Which of these 13 crystals of space group I-4 has a band gap of 1.11 eV, within 0.10 eV? I calculated the band gap one candidate at a time with PBE in SIESTA.

Earlier calculations give the volume per atom of every candidate, listed below.

```
candidate   volume per atom (Å³)
Ga2HgSe4                    27.4
ZnCu2SiSe4                  22.5
LiLaMo2O8                   13.7
Ga2HgS4                     23.8
BaSrHfSnO6                  14.4
AlCdSbS4                    25.9
MgCu2SnS4                   21.4
AlGaHg2S4                   24.7
SiGeO4                      15.1
CaLa4ZnSe8                  26.8
AlGaAg2S4                   22.3
CaLa4HgSe8                  27.2
Mg2SiGeN4                   11.6
```

Among crystals of space group I-4, a larger volume per atom has mostly gone with a smaller band gap in earlier results, so the search uses that as a guide.

1. Ga2HgSe4 goes first and comes out at 0.99 eV.
2. Too low. Going to a smaller volume per atom, I picked CaLa4ZnSe8 (26.8 Å³), which gives 1.09 eV.

This crystal fits the target of 1.11 eV. The search ends here.